**Tuning the electronic permittivity of Cs2O (R-3m) by varying the biaxial strain in the (0001) plane**

To find the biaxial strain in the (0001) plane at which Cs2O (R-3m) has an electronic permittivity of 4.561 (within 0.007), I ran PBEsol calculations in VASP 6.6.1. Runs are restricted to the following settings: -1, 0, +1 and +2 %.

Starting at 0 %, the result is 4.666. The value is above the target. With a single point the direction is unknown, so I tried −1 % next, which gives 4.712. The straight line through the two most recent points crosses the target at about +2.3 %. Running at +2 %, the nearest option, gives 4.562. This is close enough to 4.561, and the search ends after three runs.